The biaxial strain in the (100) plane at which the volume per atom of Ti3TaSi2Ge2 (Pmmm) reaches 15.35 Å³, within 0.03 Å³, is determined from MACE-MPA-0 calculations performed with MACE 0.3.16. The search was confined to the discrete settings -4.5, -3, -1.5 and 0 %.

The search is started at 0 %, where 15.77 Å³ is obtained. The current value was too high. Given that stretching a crystal usually gives it more volume, a run at -3 % was carried out, and 15.36 Å³ was found. With this value, the target of 15.35 Å³ is reached within the tolerance after two runs, and the search was stopped.